Share of Ge replaced by C as a control on the density of states near the Fermi level of Si3Ge2 (Cm)

For Si3Ge2 (Cm), the goal is a density of states near the Fermi level of 0.202 states/eV per atom within 0.008 states/eV per atom, and the share of Ge replaced by C that gives it is sought through PBEsol calculations in GPAW. The available settings were limited to 25, 50, 75 and 100 %.

The search begins at 75 %, with a result of 0.127 states/eV per atom. This is too low, and one run does not show which way to go, so a second run is made at 100 %. It gives 0.206 states/eV per atom. Here the target of 0.202 states/eV per atom is met within the tolerance, after two runs in total. Exactly 0.202 states/eV per atom would, by interpolation between the runs, correspond to about 98.7 %.